**Target formation energy within crystals of space group Pnnm**

Among 15 crystals of space group Pnnm, one with a formation energy of -2.62 eV/atom is sought. The tolerance is 0.09 eV/atom. Calculations run one by one with VASP 6.6.1 and PBE+U.

The volume per atom of every candidate is known from earlier calculations. It is listed below.

| candidate | volume per atom (Å³) |
|---|---|
| Gd3Au7Pt4 | 20.7 |
| K3MnB2O6 | 16.0 |
| Na4Al2CoO6 | 15.2 |
| EuFe2Co2Ge2 | 15.2 |
| Li4MnB2O6 | 9.6 |
| EuRe4Ge2 | 17.9 |
| Gd3In2As4 | 27.2 |
| Rb2Ni6O7 | 13.0 |
| NaCoS2O8 | 13.2 |
| Mn3B2O6 | 10.8 |
| Mn2CoB2O6 | 10.5 |
| V2MnBe2O6 | 10.0 |
| MgAl2Fe2O6 | 11.7 |
| MnCr2Ge2O6 | 12.8 |
| Na4FeB2O6 | 12.6 |

This search draws on earlier results for crystals of space group Pnnm. In those, the formation energy was mostly higher when the volume per atom was larger. The next candidate is chosen accordingly.

First, EuRe4Ge2 is calculated. It gives -0.11 eV/atom.

The target is lower. Hence V2MnBe2O6 is tried, whose volume per atom is smaller at 10.0 Å³. Its value is -2.59 eV/atom.

This crystal meets the target of -2.62 eV/atom. The search ends here.